# Screening crystals of three elements for a chosen minimum direct gap

Which of 9 crystals of three elements reaches a minimum direct gap of 3.458 eV, within 0.100 eV? Each candidate is calculated in turn with MS0 in VASP. Structural relaxation had been carried out separately, with r2SCAN. For all candidates, the mean atomic mass is known in advance:

```
candidate	mean atomic mass (u)
LiAlO2 (P4_12_12)	16.5
PtSnS4 (Imma)	73.7
PtSnSe4 (Imma)	104.9
MgZnSe2 (Pmc2_1)	61.9
MgZnTe2 (Pmc2_1)	86.2
MgZnS2 (Pmc2_1)	38.5
NaAlO2 (P4_12_12)	20.5
Ru2SiGe (P2_1)	75.7
MgZnO2 (Pmc2_1)	30.4
```

The choice is guided by earlier results for crystals of three elements, in which the minimum direct gap is mostly smaller where the mean atomic mass is higher.

Starting with Ru2SiGe, the result is 0.386 eV. The result is too low, which points to a lower mean atomic mass. The next candidate is therefore LiAlO2, with a mean atomic mass of 16.5 u, and it gives 5.514 eV. The last two results, joined by a straight line, point to a mean atomic mass of about 40.2 u. Of the remaining crystals, MgZnS2, with 38.5 u, is closest and gives 3.453 eV. The crystal sought is thus found, its value meeting the target of 3.458 eV within the tolerance.